## Search among crystals that contain copper for a specified density

This section describes a search among 12 crystals that contain copper for a density of 9.51 g/cm³ (tolerance 0.20 g/cm³). Candidates were calculated sequentially with PBEsol in Quantum ESPRESSO 7.5. The following table gives the known mean atomic mass for every candidate.

| candidate | mean atomic mass (u) |
|---|---|
| Co3NiCu (R3m) | 59.8 |
| InCuO2 (R-3m) | 52.6 |
| SrCuTeF (P4/nmm) | 74.4 |
| In4CoCu7 (P-3m1) | 80.3 |
| ScInCu2 (Heusler) | 71.7 |
| NaLi2CuS2 (P-6m2) | 27.4 |
| ZnCuN (half-Heusler) | 47.6 |
| CdCuAgSiTe4 (I-4) | 102.8 |
| TiTaCu2 (Pmmm) | 89.0 |
| CdCu2GeSe4 (I-42m) | 78.5 |
| CuAg7 (Fm-3m) | 102.3 |
| NaCuSnN2 (P-4m2) | 46.7 |

Earlier results for crystals that contain copper show that those with a higher mean atomic mass mostly have a higher density, and this trend was used to guide the choice of candidates.

We began with ScInCu2, obtaining a density of 7.59 g/cm³. This is too low, so a crystal with a higher mean atomic mass was chosen next: TiTaCu2, with a mean atomic mass of 89.0 u. It gives 10.53 g/cm³. The last two results, connected by a straight line, point to a mean atomic mass of around 83.0 u. Of those remaining, In4CoCu7 lies nearest at 80.3 u and yields 9.40 g/cm³. The search thus ends with this crystal, whose value agrees with the target of 9.51 g/cm³ within the tolerance.